### Screening crystals of three elements for a target mean nearest-neighbour distance

This entry follows a search through 10 crystals of three elements for a mean nearest-neighbour distance of 2.7139 Å, within 0.0300 Å. Each candidate is calculated in turn with HSE12s, using the unnamed plane-wave code. Here is the mean atomic mass of every candidate, known beforehand:

<table>
<tr><th>candidate</th><th>structure</th><th>mean atomic mass (u)</th></tr>
<tr><td>AlInAu6</td><td>P4/mmm</td><td>165</td></tr>
<tr><td>AlInPt6</td><td>P4/mmm</td><td>164</td></tr>
<tr><td>ScIn3C3</td><td>P6_3/mmc</td><td>61</td></tr>
<tr><td>Si4Ge3C</td><td>P-43m</td><td>43</td></tr>
<tr><td>ScTl3C3</td><td>P6_3/mmc</td><td>99</td></tr>
<tr><td>AlInIr6</td><td>P4/mmm</td><td>162</td></tr>
<tr><td>SrRuO3</td><td>I4/mcm</td><td>47</td></tr>
<tr><td>ScGa3C3</td><td>P6_3/mmc</td><td>41</td></tr>
<tr><td>Si2GeC</td><td>P-4m2</td><td>35</td></tr>
<tr><td>SrTaO3</td><td>I4/mcm</td><td>63</td></tr>
</table>

For crystals of three elements, earlier results point to a rule: a higher mean atomic mass usually means a larger mean nearest-neighbour distance. That guides the choice of candidates. We start with SrTaO3, which gives 2.1584 Å. That is too low, so next comes a crystal with a higher mean atomic mass: AlInPt6, at 164 u. It gives 2.7324 Å. This is the crystal the search was after, found after two runs.